## Determination of the biaxial strain in the (0001) plane that yields a prescribed in-plane stress in MgZnSe2 (P3m1)

The aim is an in-plane stress of −1.6 GPa for MgZnSe2 (P3m1), with a tolerance of 0.2 GPa. The required biaxial strain in the (0001) plane is located by a series of vdW-DF-cx calculations in SIESTA. The settings considered here are restricted to -1.6, -0.8, +0.8 and +1.6 %.

An initial run is made at +0.8 % and results in 0.7 GPa. It is known that more stretching needs more tensile stress. With the current value too high, the calculation was therefore repeated at −0.8 %, which yielded −0.7 GPa. A linear estimate from the last two runs places the target near −1.83 %. The closest setting available is −1.6 %, and it yields −1.6 GPa. This meets the target: at −1.6 %, a value of −1.6 GPa is obtained, after three runs in total.

A complete list of the runs, arranged chronologically, is given in the following table.

```
strain (%),in-plane stress (GPa)
0.8,0.7
-0.8,-0.7
-1.6,-1.6
```